## Electron affinity across films that contain tantalum: progress toward a match

The question for this part of the work was which of 11 films that contain tantalum reaches an electron affinity of 4.80 eV, within 0.09 eV. We answered it with r2SCAN calculations in GPAW 26.7.0, one candidate after another.

As a starting point, the band gap of each candidate, obtained in earlier calculations, is given in the table below.

| candidate | crystal structure | film | band gap (eV) |
|---|---|---|---|
| Ba2YTaO6(110) | Fm-3m | 11.9 Å | 2.81 |
| TaTlS3(010) | Pnma | 3.5 Å | 1.58 |
| Ta2O5(010) | Pmmn | 13.0 Å | 1.45 |
| TaC(110) | zinc blende | 6.8 Å | 0.29 |
| TaAsO(010) | P2_1/c | 5.6 Å | 0.30 |
| TaNbO5(010) | P2_1/m | 7.7 Å | 2.91 |
| TaSiC2(11-20) | R3m | 6.4 Å | 0.32 |
| TaInO4(001) | P2/c | 10.3 Å | 3.29 |
| TaAlO4(001) | P2/c | 7.3 Å | 3.44 |
| TaAs(100) | I4_1md | 3.5 Å | 0.23 |
| Ba2TaBiO6(010) | C2/m | 6.1 Å | 3.40 |

The selection was guided by the trend seen earlier for films that contain tantalum, in which a larger band gap mostly comes with a smaller electron affinity.

1. The search opened with TaNbO5(010), which gave 3.88 eV.
2. The result was too low. We therefore chose a candidate with a smaller band gap, Ta2O5(010) with 1.45 eV, and obtained 4.42 eV.
3. Drawing a straight line through the two most recent results points to a band gap of roughly 0.42 eV. Among the candidates left, TaSiC2(11-20) lies closest, at 0.32 eV, and its calculation returned 4.02 eV.
4. The result for TaSiC2(11-20) moved away from the target, contrary to the rule of thumb, so the band gap is evidently not all that counts. We continued the search from there. With the value below the target, we moved to TaC(110), whose band gap of 0.29 eV is smaller, and found 4.05 eV.
5. This is too low, so we turned next to a crystal with a smaller band gap, namely TaAs(100), whose band gap is 0.23 eV. It gave 4.75 eV.

That matches the target of 4.80 eV, and the search was complete.